Using LDA in Quantum ESPRESSO 7.5, we calculate the band gap of 11 crystals that contain oxygen one after another until one reaches 0.9 eV within 0.2 eV. Before these calculations, the crystal structures are relaxed with r2SCAN+D3(BJ).

The table below lists the mean atomic mass of each candidate, which is known beforehand.

| candidate | mean atomic mass (u) |
|---|---|
| CdSnO2 (P4mm) | 66 |
| ZnGa2SiO6 (P-6m2) | 33 |
| Bi4Te3O3 (R3m) | 127 |
| AsPO4 (Pnma) | 28 |
| CoO2 (CdI2 type) | 30 |
| GaN5O14 (I-4) | 18 |
| ScHO2 (P6_3/mmc) | 19 |
| H2O (C222_1) | 6 |
| H2O (P4_2nm) | 6 |
| HC5SIO (P2_1/c) | 26 |
| HgO (Pnma) | 108 |

Earlier results for crystals that contain oxygen show that those with a higher mean atomic mass mostly have a smaller band gap, and this trend guides the choice among the candidates.

For Bi4Te3O3, the first candidate, we obtain a band gap of 0.4 eV. This is too low, so we turn to a crystal with a lower mean atomic mass: CdSnO2, with 66 u, gives 0.4 eV. To bring the value up, we select ZnGa2SiO6, whose mean atomic mass of 33 u is lower, and obtain 0.0 eV. Here ZnGa2SiO6 breaks the expected trend, ending further from the target, and mean atomic mass therefore cannot decide alone. The search continues. Since the result is too low, the next candidate has a lower mean atomic mass. For GaN5O14 (18 u), we obtain 1.6 eV. The last two results place the target at a mean atomic mass of about 25 u on a straight line. Nearest among the remaining crystals is HC5SIO (26 u), which gave 0.9 eV. This crystal meets the requirement, and no further candidates need checking.